We seek the share of Ca replaced by Cd that brings the mean nearest-neighbour distance of CaF2 (fluorite) to 2.349 Å. The tolerance is 0.001 Å. Calculations use r2SCAN in VASP 6.6.1. Calculations are available only at 0, 25, 50, 75 and 100 %.

The search begins at 100 %, with a result of 2.340 Å. The search began at an end of the available settings. That result falls short of the target. The next candidate is 75 %, on the only side left. It yields 2.345 Å. The last two runs suggest, by a straight line, about 55 %. The closest setting we can use is 50 %. It yields 2.349 Å. This value is close enough to 2.349 Å. The search is complete after three runs.

All runs described above are listed below in order.

```
share replaced (%)  mean nearest-neighbour distance (Å)
100                                               2.340
75                                                2.345
50                                                2.349
```